The aim was to find which of 12 point defects in crystals that contain germanium had a maximum gap near the Fermi level of 0.889 eV, within 0.060 eV. The maximum gap near the Fermi level was calculated for one candidate at a time with r2SCAN in GPAW. Values of distance to the site's neighbours for all candidates were available from earlier calculations and are tabulated below.

<table>
<tr><th>candidate</th><th>crystal structure</th><th>defect</th><th>mean distance to neighbours (Å)</th></tr>
<tr><td>Si6Ge5C</td><td>Cm</td><td>20% P</td><td>2.30</td></tr>
<tr><td>GeTe</td><td>R3m</td><td>Sb-doped, cell of 32 atoms</td><td>3.11</td></tr>
<tr><td>Ge2SnTe3</td><td>Cm</td><td>Bi-doped, cell of 24 atoms</td><td>3.20</td></tr>
<tr><td>AlGeP</td><td>P3m1</td><td>Sn-doped, cell of 24 atoms</td><td>2.56</td></tr>
<tr><td>Si7Ge</td><td>P-43m</td><td>P-doped, cell of 32 atoms</td><td>2.34</td></tr>
<tr><td>HfGeSn2O8</td><td>Immm</td><td>Al-doped, cell of 24 atoms</td><td>1.96</td></tr>
<tr><td>SiGe5C6</td><td>P31m</td><td>6.67% Al</td><td>2.00</td></tr>
<tr><td>Ca2Ge</td><td>Pnma</td><td>25% As</td><td>3.23</td></tr>
<tr><td>SiGeN2O</td><td>P2_1</td><td>25% As</td><td>2.34</td></tr>
<tr><td>Si6GeC5</td><td>P31m</td><td>P-doped, cell of 36 atoms</td><td>2.04</td></tr>
<tr><td>ZnGeP2</td><td>I-42d</td><td>In-doped, cell of 40 atoms</td><td>2.52</td></tr>
<tr><td>Si4GeC5</td><td>Imm2</td><td>12.5% B</td><td>1.74</td></tr>
</table>

Earlier results for point defects in crystals that contain germanium showed that those with a larger distance to the site's neighbours mostly had a smaller maximum gap near the Fermi level. This trend guided the choice of candidates.

The search began with Si6Ge5C with 20% P, which gave 0.472 eV. Since the value fell short of the target, Al-doped HfGeSn2O8 was chosen for its smaller distance to the site's neighbours of 1.96 Å. Its result was 2.511 eV. Above target, so the search moved to a larger distance to the site's neighbours: P-doped Si6GeC5 (2.04 Å) gave 0.913 eV. It matched 0.889 eV within the tolerance, which identified it as the crystal looked for. The search took three runs.